**Picking a crystal by its onset of strong absorption among crystals that contain magnesium**

The task: find, among 9 crystals that contain magnesium, a crystal whose onset of strong absorption is 5.11 eV within 0.10 eV. We run r2SCAN in VASP, one candidate at a time.

Here is the band gap of each candidate, as found in earlier calculations.

```
candidate     structure  band gap (eV)
Mg5CdO6           P-6m2          2.243
MgZnGa2In2O8         Pm          2.149
Mg4SeO3           Pm-3m          4.061
Mg3ZnSe4          P-43m          2.805
Mg2ZnAs2           P3m1          0.952
Mg5ZnO6           P-6m2          3.268
CaMg2SbN         P4/mmm          0.465
Mg5HgO6           P-6m2          0.261
Mg4Se3O           Pm-3m          2.111
```

The choice follows a trend seen for crystals that contain magnesium. Earlier results show that a larger band gap mostly comes with a higher onset of strong absorption. We start with Mg2ZnAs2: 2.26 eV. Too low. We move to a larger band gap and take Mg4SeO3, with 4.061 eV, which gives 5.19 eV. The search stops with this crystal, since it is the one we were looking for.